# Crystals that contain phosphorus with a chosen minimum direct gap

Which of these 11 crystals that contain phosphorus has a minimum direct gap of 1.42 eV, within 0.10 eV? The minimum direct gap is calculated with PBEsol in FLEUR MaX-R8.1, one candidate at a time. Before these calculations, all structures had been relaxed with PBE. The table below gives the known mean atomic mass for each candidate.

\begin{tabular}{lrr}
\hline
candidate & structure & mean atomic mass (u) \\
\hline
K2Pb2SbP & P3m1 & 108 \\
CsScPBr & R3m & 72 \\
Li2ZnCdP2 & R3m & 42 \\
LiPF6 & R-3 & 19 \\
LiMgP & P-62m & 21 \\
GaAlP2 & P3m1 & 40 \\
Al2SbP & P-4m2 & 52 \\
AlP & zinc blende & 29 \\
GaAlP2 & R3m & 40 \\
AlInAsP & P3m1 & 62 \\
GaInP2 & P3m1 & 62 \\
\hline
\end{tabular}

In earlier results for crystals that contain phosphorus, the ones with a higher mean atomic mass mostly had a smaller minimum direct gap. This serves as a guide for the search. A first calculation for AlP yields a minimum direct gap of 2.99 eV. Too high. Moving to a higher mean atomic mass, the next choice is Al2SbP (52 u), which yields 0.54 eV. A straight line through the last two results puts the target at a mean atomic mass of about 44 u. Of the candidates left, Li2ZnCdP2 comes nearest, at 42 u, and gives 0.79 eV. That is too low, so the next candidate has a lower mean atomic mass: GaAlP2 (P3m1), with 40 u. It gives 1.45 eV. That is close enough to 1.42 eV, which makes this the crystal the search was after.